# Finding the shear strain between [001] and [110] that gives WO3 (P4/nmm) a target mean nearest-neighbour distance

The aim is to find the shear strain between [001] and [110] at which WO3 (P4/nmm) has a mean nearest-neighbour distance of 1.9154 Å, to within 0.0007 Å. Calculations use PET-OMat-S in UPET. The available settings are 0, +1.5, +3 and +4.5 %. No other settings can be run.

The first run, at 0 %, gives 1.9212 Å. The first run used a setting at one end of the range. Its result was too high. Only settings on one side remain, so the next run uses +3 %. It gives 1.9150 Å. The result meets the target of 1.9154 Å within the tolerance. The search ends after two runs. An interpolation between runs puts the exact value of 1.9154 Å at about +2.81 %.